Finding the thickness of a film with (100) faces that sets the mean nearest-neighbour distance of OsSb2 (Pnnm)

Here the thickness of a film with (100) faces is varied until the mean nearest-neighbour distance of OsSb2 (Pnnm) lies within 0.0020 Å of 2.5712 Å. Every run uses PBEsol and the program VASP 6.6.1. Runs are available at 6, 8.9, 11.9 and 14.9 Å only, so the answer must be sought among these settings.

We begin at 14.9 Å and obtain 2.5907 Å.

The opening run, at an extreme setting, gave too high a value. That leaves settings on a single side. Next is 11.9 Å, with a result of 2.5821 Å.

The direction was correct but the distance too small, so 8.9 Å comes next, giving 2.5704 Å.

The value is now close enough to 2.5712 Å, and no further runs are needed.